A search among films with (001) faces for a given ionisation energy

Among 12 films with (001) faces, we look for an ionisation energy of 6.6 eV, within 0.1 eV, and run HSE06 in Quantum ESPRESSO 7.5 on one candidate at a time. Before these calculations, we relax the crystal structures with r2SCAN.

Earlier calculations give the band gap of each candidate, as the table lists.

| candidate | crystal structure | film | band gap (eV) |
|---|---|---|---|
| TiO2(001) | rutile | 7.4 Å | 3.12 |
| NaHS(001) | P2_1/m | 11.6 Å | 4.31 |
| ZrTiO4(001) | P2_1 | 10.2 Å | 3.60 |
| CaMoO4(001) | I4_1/a | 11.3 Å | 4.79 |
| SiO2(001) | rutile | 12.1 Å | 4.43 |
| BaO(001) | rock salt | 8.4 Å | 2.94 |
| MgNb2S4(001) | Pnnm | 8.4 Å | 0.56 |
| LiScO2(001) | P4_12_12 | 9.9 Å | 4.60 |
| SrS(001) | rock salt | 12.0 Å | 3.55 |
| CaBr2(001) | rutile | 6.6 Å | 5.04 |
| CsAgCl2(001) | Cmcm | 11.1 Å | 4.13 |
| CdCl2(001) | Pnnm | 9.7 Å | 3.61 |

Earlier results for films with (001) faces show that those with a larger band gap mostly have a higher ionisation energy. This guides the choice of candidates.

CdCl2(001) comes first and gives 8.2 eV. Too high. The next candidate, TiO2(001), has a smaller band gap (3.12 eV) and yields 6.6 eV. This crystal is the one the search looks for, so it ends here.